I searched 13 crystals that contain platinum for a shear modulus of 89.9 GPa, with a tolerance of 4.0 GPa, calculating one candidate at a time with MACE-MPA-0 in MACE. I collected the volume per atom of the candidates from earlier calculations in this table:

<table>
<tr><th>candidate</th><th>volume per atom (Å³)</th></tr>
<tr><td>Mg2Pt (antifluorite)</td><td>20.399</td></tr>
<tr><td>Ti5Ni4Pt4Ge3 (Pm)</td><td>14.616</td></tr>
<tr><td>Pt4SiGe (C2/m)</td><td>15.809</td></tr>
<tr><td>Fe3NiAg2Pt6 (C2/m)</td><td>14.799</td></tr>
<tr><td>TiPt3 (Cu3Au type)</td><td>15.327</td></tr>
<tr><td>Pd2Pt3 (C2/m)</td><td>15.496</td></tr>
<tr><td>FePt2Mo (Pmmm)</td><td>14.753</td></tr>
<tr><td>CoPtSiGe (P2_1/m)</td><td>14.218</td></tr>
<tr><td>Pt4TeS7 (R3m)</td><td>21.754</td></tr>
<tr><td>Mn2Ni3Pt3 (Pmmm)</td><td>13.462</td></tr>
<tr><td>TiZn2Pt (Heusler)</td><td>14.723</td></tr>
<tr><td>NiPtRuSi6 (Imm2)</td><td>14.982</td></tr>
<tr><td>Pt8Si7Ge (Cm)</td><td>15.381</td></tr>
</table>

I chose the next candidate using a trend from earlier results: for crystals that contain platinum, a larger volume per atom mostly means a lower shear modulus.

1. The first run, on Mn2Ni3Pt3, gives 95.0 GPa.
2. Since the value is too high, the next choice is Ti5Ni4Pt4Ge3, whose volume per atom is larger at 14.616 Å³. The result is 37.5 GPa.
3. The straight line through the last two points hits the target around a volume per atom of 13.564 Å³. CoPtSiGe is closest among the rest, with 14.218 Å³, and gives 71.7 GPa.

Short answer: I didn't find one. Based on the results so far and the rule behind the search, the crystal should have a volume per atom between 13.462 Å³ and 14.218 Å³, and I have no untried candidate in that range. For reference, the closest was Mn2Ni3Pt3 with 95.0 GPa.